Here is how I looked for the pressure that brings the minimum direct gap of HfZn2SnN4 (Pc) to 1.29 eV, within 0.01 eV. All runs used PBE in the unnamed code. Only 0, 4, 8 and 16 GPa are available as settings for these runs.

Starting at 0 GPa, the calculation gave 1.21 eV.

Because the starting run was at the edge of the settings and fell short, the candidates narrowed to one side. Running 8 GPa gave 1.35 eV.

A linear estimate from the last two runs gives about 4.6 GPa. Running at 4 GPa, the nearest setting available, gave 1.29 eV.

That was close enough, so the search ended after three runs.